Here I determine the biaxial strain in the (10-10) plane at which CdTe (wurtzite) reaches a mean nearest-neighbour distance of 2.8399 Å, within 0.0008 Å, by calculation with PBEsol in CP2K. For the calculations, I am limited to -1.6, -0.8, 0, +0.8 and +1.6 %.

The first run, at 0 %, gives 2.8374 Å. With the value too low, I use the fact that stretching a crystal usually moves its atoms apart and pick +1.6 % next. This gives 2.8417 Å. A straight line through the last two runs reaches the target at about +0.93 %. The nearest available setting is +0.8 %, which gives 2.8394 Å. This satisfies the tolerance, so no further run is needed.

Here is the full list of runs, kept in the order I ran them.

```
strain (%)  mean nearest-neighbour distance (Å)
0                                        2.8374
1.6                                      2.8417
0.8                                      2.8394
```